Finding the share of S replaced by Se that gives AgCSN (Pnnm) a desired maximum gap near the Fermi level

The aim here is to find the share of S replaced by Se at which AgCSN (Pnnm) has a maximum gap near the Fermi level of 4.405 eV to within 0.010 eV. We address this with RS-DDH in the unnamed code. All structures were taken from an earlier relaxation with HSE06. Runs are available at 0, 6.25, 12.5 and 25 % and at no other settings.

Our first calculation was done at 25 %. It yields 4.247 eV. Because the first run was already at a limit of the range and came out too low, the remaining choices all fall on one side. 12.5 % was next in line and produced 4.379 eV.

The result moved toward the target without reaching it, so the next run goes further, to 6.25 %. It yields 4.438 eV. None of the settings gives a result within the tolerance. The target, 4.405 eV, falls between the results for 6.25 % and 12.5 %, which sit next to each other in the list. Of these, 12.5 % comes closer, with 4.379 eV, while a straight-line estimate between the two gives about 9.7 %.